Adjusting biaxial strain in the (001) plane to reach a target density in Ta2NbMo2C5 (I4/mmm)

To find the biaxial strain in the (001) plane that gives Ta2NbMo2C5 (I4/mmm) a density of 11.19 g/cm³ (within 0.02 g/cm³), we ran a series of PET-OMat-S calculations in UPET. Keep in mind that the calculations are available at -3, -2, -1 and 0 % and at no other settings.

At 0 %, the result is 10.72 g/cm³. The current value is too low, and stretching a crystal usually lowers its density. This points to -1 % as the next setting. The run gives 10.88 g/cm³. The last two runs suggest, by a straight line, a setting of about -2.9 %. At -3 %, the closest available, the result is 11.20 g/cm³. That meets the target within the tolerance, which ends the search after three runs.